Question: at which biaxial strain in the (0001) plane does the strain normal to the plane of CrAgS2 (R3m) reach -1.637 %, within 0.200 %? We answer it with calculations using PBEsol in the unnamed code. The available settings are -2, -1, +1 and +2 %. There are no runs at any other setting.

First run, at +1 %: -0.782 %.

Current value: too high. The physics says that a crystal that is stretched in a plane usually gets thinner across it, so the next setting is +2 %, and it yields -1.542 %.

This lies within the tolerance of the target, and the search is done.